## Adjusting biaxial strain in the (111) plane to set the minimum direct gap of K2NaAlF6 (Fm-3m)

The aim was a minimum direct gap of 6.62 eV for K2NaAlF6 (Fm-3m), with a tolerance of 0.02 eV, reached by varying the biaxial strain in the (111) plane. All runs were done in CP2K 2026.2 at the PBE level. Runs were available for -2, -1, 0, +1 and +2 %, and only for these.

Starting at +1 %, the calculation returned 6.71 eV. Too high so far. The direction could not be told from one run, so a run at −1 % was added, which gave 6.89 eV. A linear estimate from the last two runs put the target at about +2.0 %. The run was made at +2 %, the closest setting available, and gave 6.61 eV. With this the target of 6.62 eV was met within the tolerance, and the search stopped.